On the strain along [111] under uniaxial stress required for a given volume per atom of LuBi (rock salt)

The question is at which strain along [111] under uniaxial stress the volume per atom of LuBi (rock salt) reaches 30.05 Å³, within 0.01 Å³. I approached it with MACE-MPA-0 calculations in MACE. Calculations can only be run at the following settings: -0.8, 0, +0.8 and +1.6 %.

At 0 %, the calculation gives 29.90 Å³. At this point the result is too low. It is known that stretching a crystal usually gives it more volume, so the search moves to +1.6 %. This gives 30.05 Å³. This meets the target within the tolerance. The search is complete after two runs.